### Finding the biaxial strain in the (001) plane that gives BaSrTi2O6 (Imm2) a set volume per atom

For BaSrTi2O6 (Imm2), we search for the biaxial strain in the (001) plane that brings the volume per atom to 13.03 Å³. A result within 0.03 Å³ counts as a match. The method is MACE-MPA-0, and the program is MACE. Only the following settings are possible for the runs: -1.5, -0.75, 0, +0.75 and +1.5 %.

We begin with a run at 0 %. It gives 12.91 Å³.

The value so far is too low. We know that stretching a crystal usually gives it more volume. So the next run used +0.75 %. It gave 13.05 Å³.

This result is within the tolerance. The search took two runs in total.

By interpolation between the runs, the exact target of 13.03 Å³ lies at about +0.643 %.